Which of the crystals that contain rhodium has the wanted transverse speed of sound

We look for a crystal among 12 crystals that contain rhodium whose transverse speed of sound is 1.69 km/s, to within 0.07 km/s. Candidates are calculated one by one with PET-OMat-S in UPET. Earlier calculations provide the volume per atom for all candidates. They are collected here.

```
candidate      structure  volume per atom (Å³)
Al2RhOs          Heusler                  13.6
MnRhB2P2              Pm                  11.1
Al8CoPtRh4Ru2       I4mm                  13.4
Cu2AgRh             Pmm2                  14.1
Y4MgScRh2           R-3m                  23.3
Al3Rh2Ru          P4/mmm                  13.5
Ti2Al2CoNiRh2       Cmmm                  13.6
Al6NiRh2Ru3         Cmmm                  13.3
AlRh           NiAs type                  14.2
PtRh7               Fmm2                  14.3
Al4Co2RhRu        I4/mmm                  12.6
LaYGa4Rh6         P6/mmm                  17.6
```

In earlier results for crystals that contain rhodium, the transverse speed of sound was mostly lower when the volume per atom was larger. The next candidate is chosen with this in mind. For the first candidate, Ti2Al2CoNiRh2, the transverse speed of sound comes out as 2.88 km/s. Since the result exceeds the target, the next choice is LaYGa4Rh6, whose volume per atom of 17.6 Å³ is larger. It yields 2.87 km/s. The value is too high, which points to a larger volume per atom. The next choice, Y4MgScRh2 at 23.3 Å³, yields 1.70 km/s. This crystal is the one the search was for. It took three runs to find it.